**Searching among crystals that contain zinc for a crystal with a chosen Young's modulus**

The aim is to find which of 12 crystals that contain zinc has a Young's modulus of 103.47 GPa, within 7.00 GPa, calculating one candidate at a time with PBE in VASP 6.6.1. From earlier calculations, volume per atom is already known for each candidate:

```
candidate          volume per atom (Å³)
Mg3ZnO4 (R-3m)                      9.7
ZnCdSeS (Pmm2)                     24.7
Mg3Zn2O5 (C2/m)                     9.8
Zn5TeS4 (I-4m2)                    21.9
LiZn2Ru (Heusler)                  13.7
Y2ZnPt (P4/mmm)                    22.2
ZnHgS2 (R3m)                       23.4
Zn2CdSe3 (P3m1)                    25.6
MgZnO2 (Pmc2_1)                    12.3
ZnO (P6_3mc)                       12.4
Mg5ZnSe6 (Cmmm)                    20.6
Zn2SeS (P3m1)                      21.9
```

Guiding the choice is a rule from earlier results for crystals that contain zinc: as volume per atom rises, Young's modulus mostly falls. A first calculation on Zn5TeS4 yields 77.55 GPa. Since the result is too low, Mg5ZnSe6 is chosen next for its smaller volume per atom of 20.6 Å³, and it gives 100.56 GPa. Here the result is within the tolerance around the target 103.47 GPa, so this is the crystal sought.